Find one of 11 crystals of space group R3m whose band gap is 2.90 eV, within 0.05 eV. You compute the candidates one after another using PBE in the unnamed code.

For each candidate we already know the formation energy from previous calculations, as the table shows.

| candidate | formation energy (eV/atom) |
|---|---|
| CaMg2HgTe4 | -0.7642 |
| Ca2Zn3Te3Se2 | -0.8973 |
| Tl4CdAs4Se | -0.0131 |
| Al4SiC2 | 0.1833 |
| Mg3AlGaO6 | -2.4401 |
| GaSb3As4 | 0.0283 |
| In3TlCdAs4Se | -0.2324 |
| CuPdSiGe3 | -0.0220 |
| SiGe3 | 0.0172 |
| Al5As3P2 | -0.5404 |
| CaZnAsI | -0.9620 |

Among crystals of space group R3m, those with a higher formation energy mostly have a smaller band gap in earlier results, and this guides our choice. The first candidate is Tl4CdAs4Se, and its band gap comes out as 0.00 eV. That is too low, so the next candidate has a lower formation energy: Mg3AlGaO6, with -2.4401 eV/atom. It gives 2.91 eV. That matches the target of 2.90 eV, and the search ends after two runs.